The share of Pb replaced by Hg required for a target lattice parameter a in SnPb3S4 (Cmmm)

We sought the share of Pb replaced by Hg at which the lattice parameter a of SnPb3S4 (Cmmm) reaches 8.0642 Å within 0.0300 Å, using PBEsol calculations in the unnamed code. Calculations are available only at the following settings: 0, 33.3, 66.7 and 100 %.

The first setting, 0 %, gives a value of 8.2954 Å. The first run used the extreme setting and returned a value that was too high. This left settings on a single side of it, of which 66.7 % was tried next. The result was 7.9542 Å. A linear estimate from the last two results places the target near 45 %. At the closest available setting, 33.3 %, we obtain 8.0844 Å. The result is within the tolerance, so no further runs were required.